For YTaO4 (P2_1), the biaxial strain in the (001) plane is varied until the strain normal to the plane reaches -1.0 % within 0.2 %. Each run is a PET-OMat-S+D3(BJ) calculation in UPET. At present, the runs are limited to -2, -1, +1 and +2 %.

First, at -1 %: 0.9 %. So far the result is too high, and a crystal that is stretched in a plane usually gets thinner across it. This points to +2 % as the next setting. It gives -1.7 %. The last two runs, joined by a straight line, point to about +1.2 %. The nearest setting available is +1 %, and it gives -0.9 %. This is within the tolerance, so the search ends here.